This section locates, by PET-OMAD-S calculations in UPET, the biaxial strain in the (0001) plane for which the strain normal to the plane of Zr4AlInN2 (P-6m2) equals 1.44 % within 0.10 %. Calculations are available only at -2, -1, +1 and +2 %.

The calculation at -1 %, the starting point, gives 0.69 %. It is known that a crystal that is stretched in a plane usually gets thinner across it. As the result was too low, the search moved to -2 % and obtained 1.37 %. This result lies within the tolerance, which ends the search after two runs.